The task is to find which of 8 films that contain lead has an ionisation energy of 5.71 eV, within 0.06 eV. The ionisation energy is calculated for one candidate at a time with PBEsol in SIESTA. The geometries used here come from an earlier relaxation with PBE. Earlier calculations have already provided the band gap of these candidates. They are listed here.

```
candidate          crystal structure                     film  band gap (eV)
SrPbS2(001)                        –  12 Å, Pb at the surface          1.409
CdPb2As2(100)                 Cmc2_1                    6.7 Å          0.195
Pb3Se2S(11-20)                 P-3m1                    4.3 Å          1.647
SrCa2MgPb2(100)               Pmn2_1                    5.1 Å          0.340
Sn2PbS3(10-10)                 P-3m1                   14.5 Å          0.689
MgBe2Pb2S5(100)                 C2/m                    6.4 Å          0.656
PbSeO3(001)                   P2_1/m                   19.2 Å          2.917
SnPb4Se3S2(11-20)               R-3m                    4.3 Å          1.442
```

Among films that contain lead, a larger band gap has mostly gone with a higher ionisation energy in earlier results, and the search uses this to choose the next candidate. The search begins with Pb3Se2S(11-20), whose ionisation energy is 4.75 eV. That is too low, so the next candidate has a larger band gap: PbSeO3(001), with 2.917 eV. It gives 5.70 eV. This crystal therefore meets the target of 5.71 eV, and the search is complete after two runs.